This entry records a search over strain along [0001] under uniaxial stress for GaBP2 (R3m). The target is a uniaxial stress of 1.88 GPa, within 0.20 GPa, and each run is a MACE-MPA-0 calculation in MACE. The available runs cover -1, -0.5, +0.5 and +1 % and nothing in between.

I start at -0.5 % and get -0.92 GPa.
With the value too low, I used what is known from physics: more stretching needs more tensile stress. That pointed me to +1 %, and the run gave 1.86 GPa.
That is within the tolerance, so I ended the search here after two runs.